**Finding a crystal with a given minimum direct gap among crystals that contain silicon**

The question is which of 10 crystals that contain silicon reaches a minimum direct gap of 3.1 eV, to within 0.1 eV. Each candidate is calculated separately with r2SCAN, using VASP 6.6.1.

Before choosing, we collect what is already known. Earlier calculations provide the mean nearest-neighbour distance for each candidate:

| candidate | structure | mean nearest-neighbour distance (Å) |
|---|---|---|
| Ti2SiGeO8 | I-4m2 | 1.73 |
| Si5Sn3 | P-43m | 2.47 |
| SiGe2 | Pmn2_1 | 2.41 |
| SiGeS4 | I-4 | 2.15 |
| Hf2SiSnO8 | Pmmm | 1.95 |
| CdSiO3 | R32 | 1.89 |
| MgCuAgSiS4 | I-4 | 2.25 |
| TiSiC2 | Pmc2_1 | 1.91 |
| SiSn | wurtzite | 2.60 |
| Ga2CdSiAs4 | I-42m | 2.42 |

To decide which candidate to try, we use what is known about crystals that contain silicon. Earlier results show that those with a larger mean nearest-neighbour distance mostly have a smaller minimum direct gap. The first calculation is for SiSn and gives 0.4 eV. The value is short of the target, so a crystal with a smaller mean nearest-neighbour distance comes next. For CdSiO3, with 1.89 Å, the result is 2.9 eV. Too low. Following the rule of thumb, we pick Ti2SiGeO8, with a smaller mean nearest-neighbour distance of 1.73 Å. The result is 3.1 eV. So the answer is Ti2SiGeO8, with 3.1 eV, found after three runs.